We have 9 crystals that contain cadmium and want one with a Debye temperature of 369.18 K, give or take 8.00 K. Each candidate gets its own PBE calculation in VASP.

Below, each candidate appears with its known mean atomic mass.

```
candidate	mean atomic mass (u)
CdMoSnO6 (P312)	47
GaCd3N (Pm-3m)	84
Mg2ZnCdO4 (Amm2)	36
MnCdTe2 (P4/mmm)	106
LiCdPO4 (I-4)	31
Cd3TeS2 (I-4m2)	88
CdHg3Te2Se2 (Cmm2)	141
CdHg3Te3S (Pmm2)	141
ZnCd2HgTe4 (P3m1)	125
```

In earlier results for crystals that contain cadmium, candidates whose mean atomic mass is higher mostly have a Debye temperature that is lower. This guides which one the search tries.

For CdMoSnO6, the first candidate, the calculation returns 342.82 K.

The result falls short. The next candidate, Mg2ZnCdO4, has a lower mean atomic mass of 36 u and yields 364.06 K.

With that, the search finds its crystal and ends.